There are 10 elemental crystals to choose from. The target is a bulk modulus of 92 GPa, with a tolerance of 10 GPa. The candidates are calculated one after another with PET-OMAD-S in UPET 0.3.1.

We begin with known values. The following table gives the volume per atom of each candidate from earlier calculations.

```
candidate	volume per atom (Å³)
Fe (fcc)	9.86
Sn (R-3)	30.54
Se (Pmma)	21.84
C (diamond)	5.61
Hf (hcp)	21.71
Ir (R-3m)	14.04
Os (hcp)	13.88
Sb (bcc)	25.94
Ru (hcp)	13.31
Pd (R-3m)	14.58
```

Among elemental crystals, a larger volume per atom mostly goes with a lower bulk modulus. This is known from earlier results. It helps us choose the next candidate. The search begins with Ir. Its bulk modulus is 370 GPa. Since the value is too high, the search moves to a larger volume per atom. The next candidate is Sb, with 25.94 Å³. It gives 68 GPa. This is too low. The next choice is Se, which has a smaller volume per atom of 21.84 Å³. Its result is 56 GPa. The rule of thumb did not work for Se. Its result moved away from the target. Clearly, the volume per atom is not the only factor. The search goes on. Since the value is too low, the search moves to a smaller volume per atom. The next candidate is Hf, with 21.71 Å³. It gives 95 GPa. The result lies within the tolerance. This crystal is the answer, found after four runs.